Here 12 crystals that contain thallium are searched for a maximum zone-centre phonon frequency without LO shift of 287 cm⁻¹, within 10 cm⁻¹. SevenNet-0 runs in SevenNet 0.13.0 take them one after another.

Known from earlier calculations, the bulk modulus values of the candidates are as follows.

| candidate | bulk modulus (GPa) |
|---|---|
| RbTlSnF6 (P3m1) | 22 |
| Y3ZnTlP4 (P-43m) | 43 |
| AlTlAsP (P3m1) | 59 |
| AlGaTlSb3 (Imm2) | 43 |
| CsTlF3 (cubic perovskite) | 39 |
| Tl2PBr (P4/mmm) | 42 |
| CsTlBr3 (cubic perovskite) | 17 |
| Tl2BrF (P4/mmm) | 20 |
| Ba4TlCdSn2 (R-3m) | 20 |
| LiTlF4 (R-3m) | 59 |
| In3TlP4 (P3m1) | 54 |
| Zr3Tl (Pm-3n) | 92 |

Among crystals that contain thallium, those with a higher bulk modulus mostly have a higher maximum zone-centre phonon frequency without LO shift, according to earlier results. The choice follows that.

1. The first candidate is Ba4TlCdSn2. Its maximum zone-centre phonon frequency without LO shift comes out as 59 cm⁻¹.
2. Below target, so In3TlP4 is chosen for its higher bulk modulus of 54 GPa. It yields 322 cm⁻¹.
3. Too high. A crystal with a lower bulk modulus comes next: Y3ZnTlP4, at 43 GPa. It gives 292 cm⁻¹.

With this result, the crystal sought is identified.